The question is which of 10 crystals of space group Cmcm has a mean nearest-neighbour distance of 2.613 Å, within 0.040 Å. The mean nearest-neighbour distance is calculated for one candidate at a time with PET-MAD-S 1.6 in UPET.

The table below lists the mean atomic mass, already known, for each candidate.

```
candidate,mean atomic mass (u)
Na2LiTe3,72.6
MnBiO4,54.7
KNaCl2,33.2
InPbI3,140.5
LaNi,98.8
BaFe2S3,57.5
LiMgF3,17.6
Ni2AuSn,108.3
CsY2CuS4,62.8
GaSb,95.7
```

For crystals of space group Cmcm, earlier results point to a link: a higher mean atomic mass usually comes with a larger mean nearest-neighbour distance. The search uses this as a guide. First in line is MnBiO4, whose mean nearest-neighbour distance is 1.901 Å. The value lies below the target, so the search turns to a higher mean atomic mass and takes Ni2AuSn, at 108.3 u. This gives 2.621 Å. With this result, the crystal sought has been found.